The aim of this part is to find the thickness of a film with (111) faces at which the minimum direct gap of Mg2C (antifluorite) reaches 1.24 eV, to within 0.01 eV, using HSE06 calculations in the unnamed code. Only the settings 9.4, 12.5, 15.7 and 18.8 Å were available for the runs.

At 12.5 Å, the first calculation gives 1.37 eV.

The result is above the target, but with only one run it is not clear in which direction to change the setting, so I ran a second calculation at 18.8 Å, giving 1.51 eV.

The last step went in the wrong direction, so the next run was made on the other side at 9.4 Å, which gives 1.24 eV.

As this falls within the allowed deviation from 1.24 eV, the search stopped here, having taken three runs in total.